## Which share of As replaced by Sb gives Ga4As3P (P-43m) the wanted volume per atom

This exercise finds the share of As replaced by Sb giving Ga4As3P (P-43m) a volume per atom of 23.599 Å³, within 0.200 Å³. All runs are r2SCAN calculations in VASP 6.6.1. The choice of settings is limited to 0, 33.3, 66.7 and 100 %.

At 0 %, the first calculation yields 22.093 Å³. The first result, taken at an end of the range, was too low. This leaves only one direction open. Running with 66.7 % gives 25.001 Å³. The last two runs define a line that meets the target near 35 %. Running at 33.3 %, the nearest setting, gives 23.534 Å³. The value is close enough to the target, so the search ends after three runs.